# Finding a target volume per atom among crystals of 5 elements

The task: among 11 crystals of 5 elements, find a crystal with a volume per atom of 17.744 Å³, within 0.700 Å³. VASP with r2SCAN calculates one candidate after another.

For every candidate, we already know the mean atomic mass, listed here:

| candidate | structure | mean atomic mass (u) |
|---|---|---|
| Na2HgSnSe3S | Cm | 79.3 |
| BaCSNCl | P2_1/m | 46.2 |
| Al2In4AsPN4 | Cm | 56.3 |
| ScHfVW2Mo | Cm | 123.0 |
| Ba3Ca3InBiO2 | P-4m2 | 88.8 |
| Zr2HfTiNbN5 | Imm2 | 57.2 |
| Mg3ZnSi2Ge2O12 | P1 | 26.6 |
| La2C2BrN4Cl | P-1 | 47.3 |
| CuAgHgSnTe4 | I-4 | 125.1 |
| NaLiTaNbO6 | R3 | 40.0 |
| Na4Ag4Te2SeS | I4mm | 74.1 |

Earlier results for crystals of 5 elements show that those with a higher mean atomic mass mostly have a larger volume per atom, and this guides the choice of the next candidate.

1. Starting with La2C2BrN4Cl, we find a volume per atom of 16.526 Å³.
2. Too low, so we pick a crystal with a higher mean atomic mass, namely Al2In4AsPN4 at 56.3 u. It yields 17.200 Å³.

This crystal is therefore the one the search looks for.